Looking through crystals of space group P4/mmm for the right Debye temperature

In this example we search 16 crystals of space group P4/mmm for one with a Debye temperature of 559.79 K, within 7.00 K. Each candidate's Debye temperature is calculated in turn with CHGNet 0.3.0 in the chgnet package.

Earlier calculations provide the following values of the volume per atom for the candidates.

```
candidate	volume per atom (Å³)
BaSrHf2O6	14.550
MgCdO2	11.987
BaCoCO2	13.136
SrTiFe2O6	11.208
SrCuO2	13.568
BaHfSO2	18.380
La2TiFeO6	12.408
Ba2TaFeO6	13.905
La2ScAlO6	12.280
CaCuO2	12.006
Ta3Mo	17.616
KLaSn2O6	13.905
Ba2VBiO6	15.312
TiAg2MoO6	12.128
Sr3HfNb2O9	13.897
Sr2HfMnO6	13.043
```

We can use earlier results for crystals of space group P4/mmm here: those with a larger volume per atom mostly have a lower Debye temperature, so this guides the choice. The search starts with Ta3Mo, for which we obtain 173.10 K. The result is below the target, so the next candidate should have a smaller volume per atom. We choose MgCdO2, with 11.987 Å³, and get 421.60 K. We are below the target, so we go to SrTiFe2O6, whose volume per atom is smaller at 11.208 Å³. This gives 563.29 K. That is close enough to the target of 559.79 K, so the search ends with this crystal.